This search looked for a crystal among 15 crystals that contain molybdenum whose minimum direct gap was 1.691 eV to within 0.040 eV. Each candidate was calculated separately with LDA in SIESTA. The following values of volume per atom, one per candidate, came from earlier calculations.

```
candidate	structure	volume per atom (Å³)
WMo3Te7Se	P3m1	23.5
Mo2SeS3	Cm	17.6
MoSeS	P6_3mc	18.2
Mo4Te2Se3S3	Pm	19.7
WMo3Se2S6	Cm	17.7
Mo2TeSeS2	P3m1	19.3
MoTe4Br	P-1	28.8
WMoTe4	P-6m2	24.1
W2MoS6	P3m1	16.9
Mo2Se3S	P3m1	18.8
Mo2TeS3	Imm2	19.2
WMo3Se8	Imm2	19.8
Sr2CaMoO6	Fm-3m	13.5
WMo3Se8	Pmm2	19.5
MoSeS	R3m	18.3
```

Candidates were picked using a trend seen in earlier results for crystals that contain molybdenum, where those with a larger volume per atom mostly showed a smaller minimum direct gap.

1. The first calculation, for Mo4Te2Se3S3, gave 1.053 eV.
2. Being too low, the value called for a crystal with a smaller volume per atom. Sr2CaMoO6, at 13.5 Å³, was chosen and gave 2.058 eV.
3. A straight line through the last two results put the target at a volume per atom of about 15.8 Å³. Of the remaining candidates, W2MoS6 came nearest, with 16.9 Å³, and it gave 1.679 eV.

With a result within the tolerance around the target of 1.691 eV, this crystal was taken as the match after three runs.